At which share of Cu replaced by Ag does the lattice parameter a of CuPt (R-3m) reach 2.7240 Å, within 0.0004 Å? PET-MAD-S 1.6 calculations in UPET 0.3.1 answer this. The answer is limited to the computed settings, which are 0, 6.25, 12.5 and 25 %.

First run: 6.25 %, giving 2.7261 Å.
Since the result exceeds the target and a single run cannot show the direction, 12.5 % is tried next. The result is 2.7302 Å.
Wrong direction: the next run is at 0 %, on the other side, giving 2.7242 Å.
The result meets the target of 2.7240 Å within the tolerance. The search is complete.